This record follows a search for the biaxial strain in the (10-10) plane that brings the in-plane stress of AlAgS2 (P3m1) to 0.8 GPa, within 0.2 GPa. All runs used r2SCAN+D3(BJ) in the unnamed plane-wave code. Results can be looked up for the settings -1, -0.5, +0.5 and +1 %, but not for any intermediate setting.

The first run, at +1 %, gives 1.8 GPa. At this point the result is too high. It is known that more stretching needs more tensile stress. The search therefore continues with +0.5 %, and the value becomes 0.9 GPa. The target is reached at +0.5 %, where the value is 0.9 GPa. That took two runs altogether.